Among 13 films that contain oxygen, I looked for one with an electron affinity of 4.50 eV (within 0.20 eV), calculating the candidates one after another with SCAN in VASP. Before these calculations, all structures had been relaxed with PBE. From earlier calculations, the band gap of each candidate is already known:

```
candidate,crystal structure,film,band gap (eV)
Al2O3(0001),R-3c,4.4 Å,3.946
NbVO5(010),Cm,3.7 Å,2.521
SiO2(001),P4_12_12,7.1 Å,3.934
VAlO4(100),I-4m2,7.4 Å,1.543
Hf2Ge3O10(001),–,"7 Å, Hf at the surface",1.873
Si5S2O8(001),–,"9 Å, S at the surface",3.261
Si2N2O(010),Cmc2_1,11.1 Å,3.469
HfO2(100),P4_2/nmc,9.0 Å,3.541
SiGeO4(001),P2_1/c,4.7 Å,1.935
AlGa3O6(100),–,"12 Å, Al at the surface",2.887
Si4SeO7(010),–,"9 Å, Se at the surface",1.026
Si2Ge3O10(001),–,"7 Å, Si at the surface",0.979
Si5Se2O8(001),–,"9 Å, Se at the surface",2.788
```

Earlier results for films that contain oxygen show that those with a larger band gap mostly have a smaller electron affinity, which helps guide the choice of the next candidate. The first candidate is Si5Se2O8(001), and its electron affinity comes out at 3.97 eV. The result is too low, so a crystal whose band gap is smaller comes next. That is NbVO5(010) (2.521 eV), which gives 4.70 eV. Since this meets the target value 4.50 eV, the search is finished.